Among 9 crystals of space group R-3m, one is sought whose maximum zone-centre phonon frequency without LO shift equals 642 cm⁻¹ within 20 cm⁻¹. Each candidate is calculated in turn with MACE-MPA-0 in MACE.

Earlier calculations give the volume per atom of each candidate, as listed in the following table.

```
candidate	volume per atom (Å³)
AlPt	15.03
CuRu	13.16
ErNbC2	13.12
TaNbCo4	12.77
Zr2HfNbO8	11.06
YAl3N4	9.95
CsLi6BiO6	11.79
TiMo3N4	10.26
Hf2V2WC5	10.59
```

For crystals of space group R-3m, earlier results show a general trend: where the volume per atom is larger, the maximum zone-centre phonon frequency without LO shift is mostly lower. This trend guides the choice.

Starting with TaNbCo4, the search obtains a maximum zone-centre phonon frequency without LO shift of 326 cm⁻¹. The result lies below the target, so the search turns to YAl3N4, whose volume per atom of 9.95 Å³ is smaller. Its calculated value is 733 cm⁻¹. A linear estimate from the last two results suggests a volume per atom of roughly 10.58 Å³. The closest remaining candidate is Hf2V2WC5 (10.59 Å³), which yields 643 cm⁻¹. This is close enough to the target of 642 cm⁻¹, and the search among the crystals ends here.